Aim: find the biaxial strain in the (010) plane at which the strain normal to the plane of WMo3S8 (Pmm2) reaches -0.245 %, within 0.050 %. Calculations with PBE+D3(BJ) in VASP 6.6.1 answer this. Only the settings -1.6, -0.8, +0.8 and +1.6 % can be computed.

At +1.6 %, the first run gives -0.531 %.

The value is too low. We know that a crystal that is stretched in a plane usually gets thinner across it. So we move to +0.8 %. The result is -0.262 %. This is within the tolerance. The search ends.